Here we search for one setting. What biaxial strain in the (100) plane brings the band gap of YNbO4 (P2_1) to 2.63 eV? We accept any result within 0.01 eV. The runs use ABINIT with PBE. Keep in mind where the structures come from. They were relaxed earlier with PBEsol. Keep in mind that we cannot pick any setting we like. Runs exist for -2.4, -1.6, -0.8 and 0 % and nothing else.

Our starting point is -0.8 %. There the value is 2.59 eV. Too low. We need a second point to see which way the value moves. At 0 % it is 2.63 eV. That meets the tolerance. No further runs are needed.